# Adjusting the strain along a shortest lattice vector under uniaxial stress to give ZrHfSiGeTe8 (single layer) a chosen band gap

The aim is a band gap of 0.881 eV for ZrHfSiGeTe8 (single layer), within 0.010 eV, by changing the strain along a shortest lattice vector under uniaxial stress. Each setting was calculated with revPBE, using GPAW 26.7.0. For the crystal structures, a relaxation with another method, PBE, was done first. One thing to be aware of is that the setting cannot be varied freely. Runs are possible at -1, 0, +1 and +2 % and at no other values.

Starting at +1 %, the value is 0.826 eV.

That is too low, and one run alone does not tell which way to go, so the second run is at +2 %. It gives 0.875 eV.

That is within the tolerance, so the search stops here.